### Tuning the minimum direct gap of Al2Ga2SiO8 (Cm) by biaxial strain in the (001) plane

To establish the biaxial strain in the (001) plane at which the minimum direct gap of Al2Ga2SiO8 (Cm) equaled 5.31 eV to within 0.01 eV, a series of mBJ calculations was run in VASP 6.6.1. All calculations used structures previously relaxed with r2SCAN. Only the settings -0.75, 0, +0.75 and +1.5 % were available for the calculations.

The starting point was +0.75 %, with a result of 5.41 eV.

The value so far was too high, so a second calculation was performed at +1.5 % to determine the direction. This gave 5.31 eV.

The search concluded at +1.5 %, where the result of 5.31 eV met the target, after two runs.